The question was at which strain along [110] under uniaxial stress the c-axis lattice thermal conductivity at 300 K of SiO2 (rutile) reached 100 W/(m K), within 1 W/(m K). We answered it with PBEsol calculations in VASP 6.6.1. The answer had to come from runs at -2, -1, 0, +1 and +2 %. Those were the only settings allowed.

The first run was at 0 %. It gave 121 W/(m K).

The value lay above the target. One run could not tell us which way to move. At −2 %, we got 128 W/(m K).

The last step went the wrong way. We crossed to the other side, to +2 %. It gave 100 W/(m K).

This lay within the tolerance of the target, so we stopped.